### Locating the biaxial strain in the (100) plane at which SiGeSn2O8 (I-4) attains a given minimum direct gap

Using PBEsol in Quantum ESPRESSO, we determined the biaxial strain in the (100) plane required for the minimum direct gap of SiGeSn2O8 (I-4) to equal 1.65 eV within 0.01 eV. Runs are available at -0.75, 0, +0.75 and +1.5 % and at no other settings.

We began at +0.75 %, which yielded 1.51 eV. The result lies below the target. To establish the trend, a second point was calculated at +1.5 %, giving 1.43 eV. A straight line through the last two points reaches the target at about -0.56 %. The nearest available setting is -0.75 %, which gave 1.65 eV. With this value inside the tolerance, the search was concluded.